Among 10 films that contain oxygen, we seek one whose ionisation energy is 7.66 eV within 0.09 eV, calculating candidates one by one with PBE+D4 in VASP. The crystal structures had previously been relaxed with PBE. Earlier calculations give the band gap of each candidate, as listed in the table below.

```
candidate         crystal structure                    film  band gap (eV)
Al2CuAgO4(11-20)              P-6m2                   5.8 Å           1.11
Ga2O3(100)                     C2/m                  18.2 Å           1.98
ZnO(10-10)                 wurtzite                   5.7 Å           1.30
LaBO3(010)                   P2_1/m                  10.3 Å           3.80
MgSiO3(100)                    C2/m                   6.3 Å           4.80
Al2O3(100)                     C2/m                  17.4 Å           4.29
Mg2ZnO3(010)                   Immm                   4.3 Å           2.24
Ag2O3(010)                     Fdd2                  12.9 Å           0.21
Si5Se2O8(001)                     –  9 Å, Se at the surface           2.39
BaSrO2(110)                  P4/mmm                   8.2 Å           1.84
```

In earlier results for films that contain oxygen, the band gaps and ionisation energies have mostly risen together, a larger band gap usually meaning a higher ionisation energy. The selection follows this pattern.

First in line is Mg2ZnO3(010), with a calculated ionisation energy of 5.06 eV.

As the result falls short of the target, the next candidate should have a larger band gap. MgSiO3(100), with 4.80 eV, yields 7.71 eV.

This crystal therefore meets the requirement, and the search is complete.